## The maximum zone-centre phonon frequency without LO shift of crystals that contain rhodium and the search for a target value

In this section I try to find which of 15 crystals that contain rhodium has a maximum zone-centre phonon frequency without LO shift of 190 cm⁻¹ to within 8 cm⁻¹, calculating the maximum zone-centre phonon frequency without LO shift of one candidate after another with PBEsol in GPAW. The bulk modulus of each candidate is already known from earlier calculations and is listed in the table below.

\begin{tabular}{lr}
\hline
candidate & bulk modulus (GPa) \\
\hline
ZnRh (CsCl type) & 197.91 \\
Al2CuRh (P4/mmm) & 164.13 \\
NbCo2Rh (P4/mmm) & 267.32 \\
Al2Rh (P4/mmm) & 135.89 \\
Fe2CoRh (P4/mmm) & 223.43 \\
InRh (CsCl type) & 174.17 \\
NbRhIr2 (P4/mmm) & 323.56 \\
RhW (WC type) & 316.36 \\
AlNiRh (P3m1) & 196.71 \\
Al3Rh (Cu3Au type) & 145.90 \\
TaCoRhRu (Pmmm) & 286.84 \\
FeRh (CsCl type) & 224.48 \\
NbRhGe (half-Heusler) & 192.16 \\
LaRh3B (Pm-3m) & 183.26 \\
TaRh (P4/mmm) & 259.27 \\
\hline
\end{tabular}

Since earlier results for crystals that contain rhodium show that a higher bulk modulus generally comes with a lower maximum zone-centre phonon frequency without LO shift, this was used as a guide in the search.

The first candidate is FeRh, whose maximum zone-centre phonon frequency without LO shift comes out as 199 cm⁻¹.

As this is too high, a crystal with a higher bulk modulus was needed, so TaRh (bulk modulus of 259.27 GPa) came next and gave 201 cm⁻¹.

This does not fit the rule of thumb, since the result for TaRh is further from the target, which means that more than the bulk modulus is involved, and the search continues. Since the result is too high, I chose a crystal with a higher bulk modulus next, namely NbCo2Rh (267.32 GPa), and it gives 251 cm⁻¹.

Against the rule of thumb, NbCo2Rh moved the result further from the target, which shows that the bulk modulus alone does not decide the outcome, and the search goes on. Since the result is too high, I chose a crystal with a higher bulk modulus next, namely RhW (316.36 GPa), and it gives 189 cm⁻¹.

This value is sufficiently close to the target, so this crystal is the one the search was aiming for.